Here the question is at which biaxial strain in the (0001) plane the density of Mg2TaMoO6 (R3) comes to 6.014 g/cm³ (within 0.004 g/cm³). Calculations with CHGNet 0.3.0 in the chgnet package provide the answer. Runs are available at 0, +0.5, +1 and +1.5 % and at no other settings.

Beginning at 0 %, we find 6.044 g/cm³.

The value so far is too high. Since stretching a crystal usually lowers its density, the next run moved to +0.5 %, which gave 6.013 g/cm³.

This is within the tolerance of the target value, so the search ends here after two runs.